### The effective hole mass of Ga4In4Se7S (P3m1) as a function of the biaxial strain in the (0001) plane

The aim here is to find the biaxial strain in the (0001) plane at which Ga4In4Se7S (P3m1) has an effective hole mass of 0.418 mₑ, to within 0.008 mₑ, using PBEsol+D3 in GPAW. The crystal structures had been relaxed beforehand with r2SCAN+D3(BJ). The calculations are limited to a fixed set of settings, namely -1.5, -0.75, 0 and +0.75 %.

We start at 0 %, which gives 0.397 mₑ.

This is too low, and a single run does not show which way to go, so a second run follows at -0.75 %. It gives 0.436 mₑ.

The search ends without a setting that meets the tolerance. The target of 0.418 mₑ lies between the results for -0.75 % and 0 %, two neighbouring settings, but neither is close enough. The nearer of the two is -0.75 %, with 0.436 mₑ, and a straight line between the two results reaches the target at about -0.40 %.